Which biaxial strain in the (0001) plane gives WMo3Te7Se (P3m1) an effective hole mass of 1.7 mₑ? The tolerance is 0.1 mₑ. Runs with rVV10 in the unnamed code settle this. Only the settings -1.5, -0.75, 0 and +0.75 % are available for runs.

The first run, at 0 %, gives 1.3 mₑ. The result is too low. A second point is needed to find the direction. At −0.75 % the value is 1.4 mₑ.

The last step went the right way but not far enough. The next run is further on, at −1.5 %. It gives 1.7 mₑ. This lies within the tolerance, and the search ends.